### Selecting a crystal from crystals of space group Pm-3m by its maximum zone-centre phonon frequency without LO shift

Which of 9 crystals of space group Pm-3m has a maximum zone-centre phonon frequency without LO shift of 1307.41 cm⁻¹, to within 20.00 cm⁻¹? To answer this, the maximum zone-centre phonon frequency without LO shift is calculated candidate by candidate with LDA, using CP2K.

For each candidate, the mean nearest-neighbour distance is already known from previous calculations, as the table shows.

```
candidate  mean nearest-neighbour distance (Å)
Sc3InN4                                 2.2438
CaB6                                    1.8466
Cr3GaP                                  2.2688
SnPb3Te4                                3.1631
SnPb3S4                                 2.8883
LaGa6                                   2.5253
ZnSn3S4                                 2.7699
SnPb3Se4                                2.9866
AlNi3C                                  1.9983
```

In earlier results for crystals of space group Pm-3m, those with a larger mean nearest-neighbour distance have mostly shown a lower maximum zone-centre phonon frequency without LO shift, and the selection of candidates relies on this.

The first candidate is AlNi3C, for which the maximum zone-centre phonon frequency without LO shift comes out as 689.33 cm⁻¹. This is too low, so the next candidate should have a smaller mean nearest-neighbour distance. We choose CaB6, whose mean nearest-neighbour distance is 1.8466 Å, and obtain 1315.00 cm⁻¹. This crystal thus meets the target within the tolerance, which concludes the search after two runs.